La2ScAlO6 (I4/m): locating the share of La replaced by Bi that yields a chosen volume per atom

Using PBEsol in VASP 6.6.1, runs on La2ScAlO6 (I4/m) are made at several values of share of La replaced by Bi until the volume per atom comes to 11.733 Å³, within 0.006 Å³. The accessible settings are limited to 0, 25, 50, 75 and 100 %, and the answer is therefore confined to these values.

The series began at 50 %, with a result of 11.789 Å³. As the value is too high and the direction is not yet known, a second point was calculated at 0 %. The result was 11.850 Å³. A straight line through the last two runs reaches the target at about 96 %. The nearest available setting, 100 %, gave 11.729 Å³. The result agrees with the target of 11.733 Å³ within the tolerance, so no further runs are needed. The search took three runs.